**Identification among crystals of space group P3m1 that contain copper of a crystal with a given elastic constant C12**

The aim is to identify, among 9 crystals of space group P3m1 that contain copper, one whose elastic constant C12 equals 112.1 GPa within 3.0 GPa. Each candidate is calculated separately in GPAW using PBEsol. Earlier calculations provide the formation energy for every candidate, as given in the following table.

\begin{tabular}{lr}
\hline
candidate & formation energy (eV/atom) \\
\hline
Cu2BrCl & -0.37 \\
AlCuAg & -0.04 \\
CuAsS2 & -0.18 \\
CuAgI2 & -0.30 \\
AlNiCu & -0.14 \\
CuAgCl2 & -0.40 \\
Al3CuAg & -0.07 \\
TiCu & 0.09 \\
CuAgBr2 & -0.34 \\
\hline
\end{tabular}

In earlier results for crystals of space group P3m1 that contain copper, those with a higher formation energy have, for the most part, a higher elastic constant C12. The selection of candidates takes this into account.

The first candidate is CuAgBr2, whose elastic constant C12 comes out as 35.3 GPa. This lies below the target. With its higher formation energy of -0.04 eV/atom, AlCuAg is calculated next and gives 99.4 GPa. Too low. The search turns to TiCu, whose formation energy of 0.09 eV/atom is higher, and finds 112.1 GPa. This lies within the tolerance around the target of 112.1 GPa, so this crystal is the one sought. The search required three runs.